Which thickness of a film with (100) faces gives LiZnPS4 (I-4) the minimum direct gap we want

At what thickness of a film with (100) faces does the minimum direct gap of LiZnPS4 (I-4) come to 3.957 eV (within 0.006 eV)? To find out, we ran HSE06@PBE calculations in GPAW. The structures used here come from an earlier relaxation with PBEsol. Runs can only be done at the following settings: 5.7, 8.6, 11.4 and 14.3 Å.

We start at 14.3 Å and get 3.893 eV.

With the first run at one end of the range and its value too low, the remaining choices all lie on one side. Running 11.4 Å gives 3.907 eV.

That moved in the right direction, just not far enough. The next run is at 8.6 Å, with a result of 3.954 eV.

That lands within the tolerance, so we are done after three runs.